Adjustment of the shear strain between [100] and [001] for a chosen mean nearest-neighbour distance of Ba2ZrTiO6 (P4/mmm)

The question here is at which shear strain between [100] and [001] the mean nearest-neighbour distance of Ba2ZrTiO6 (P4/mmm) reaches 2.166 Å, within 0.001 Å. I answered it with PBEsol calculations in VASP 6.6.1. I could run the calculations only at the following settings: 0, +1.2, +2.4 and +3.6 %.

At 0 %, the first calculation yielded 2.169 Å. Since the first result, taken at the outermost setting, was too high, only one direction was left to explore. The next run used +2.4 % and returned 2.162 Å. According to a linear estimate, the target lies at about +1.0 %. The run at +1.2 %, as close to this as the settings allow, gave 2.166 Å. This falls within the tolerance, and the search was complete.